This search seeks the pressure for which BaTe (rock salt) has a minimum direct gap of 1.81 eV, with a tolerance of 0.01 eV. Each run is a PBE+D4 calculation performed in CP2K 2026.2. Calculations are available only at the following settings: 0, 1, 2 and 3 GPa.

The search begins at 3 GPa, where the result is 1.73 eV.

The first run used the extreme setting, and the value it gave is too low. Only settings on one side of the range remain, so 2 GPa is tried next. It gives 1.81 eV. This agrees with the target of 1.81 eV within the tolerance, and the search ends after two runs.